# Among crystals of two elements, a crystal with the right band gap

Calculations with HSE06@PBE in GPAW, one candidate at a time, are used to find which of 10 crystals of two elements has a band gap of 2.3 eV, allowing 0.1 eV. The geometry of each crystal came from an earlier relaxation with PBE+D3(BJ), a method other than the one used for the values here. The mean atomic mass of all candidates is already available and is shown below.

```
candidate  structure  mean atomic mass (u)
GeO2            I4/m                  34.9
MgI2       CdI2 type                  92.7
CdI2            P3m1                 122.1
BeCl2      CdI2 type                  26.6
PbI2          P6_3mc                 153.7
GaS         P6_3/mmc                  50.9
SnCl4         I4/mmm                  52.1
GaTe           P-6m2                  98.7
Nb2O5           Pmmn                  38.0
GaTe          P6_3mc                  98.7
```

In earlier calculations on crystals of two elements, a higher mean atomic mass has mostly been accompanied by a smaller band gap, which gives the search a sensible direction.

First in line is GeO2, with a calculated band gap of 4.4 eV.

Being too high, the result points towards a higher mean atomic mass, so GaTe (P-6m2) is tried next. Its mean atomic mass is 98.7 u, and it yields 0.7 eV.

Being too low, the result points towards a lower mean atomic mass, so SnCl4 is tried next. Its mean atomic mass is 52.1 u, and it yields 2.3 eV.

The result sits close enough to the target to settle the matter, and the search ends with this crystal after three runs.